We search 12 crystals of space group P-4m2 that contain nitrogen for a volume per atom of 8.98 Å³, within 0.40 Å³. The calculations use r2SCAN in VASP 6.6.1. One candidate is done at a time.

Known beforehand: the mean atomic mass of every candidate.

<table>
<tr><th>candidate</th><th>mean atomic mass (u)</th></tr>
<tr><td>Al2GaInN4</td><td>37</td></tr>
<tr><td>CsYCdN2</td><td>72</td></tr>
<tr><td>B2AsN</td><td>28</td></tr>
<tr><td>Ga2PN</td><td>46</td></tr>
<tr><td>Sc2AlInN4</td><td>36</td></tr>
<tr><td>B2PN</td><td>17</td></tr>
<tr><td>ScAl2Ga3N6</td><td>33</td></tr>
<tr><td>Ga3BP2N2</td><td>39</td></tr>
<tr><td>Al2PN</td><td>25</td></tr>
<tr><td>Ga2AsN</td><td>57</td></tr>
<tr><td>In2PN</td><td>69</td></tr>
<tr><td>AlInB2N4</td><td>27</td></tr>
</table>

Earlier results for crystals of space group P-4m2 that contain nitrogen show a trend. Those with a higher mean atomic mass mostly have a larger volume per atom. This guides the choice.

Start with Ga2PN. Result: 15.48 Å³.

Since the result is too high, the next candidate has a lower mean atomic mass. This is Al2PN, with 25 u. Its result: 14.76 Å³.

Too high. Next comes a crystal with a lower mean atomic mass, B2PN (17 u). Result: 8.71 Å³.

The tolerance is met, so this is the crystal we wanted.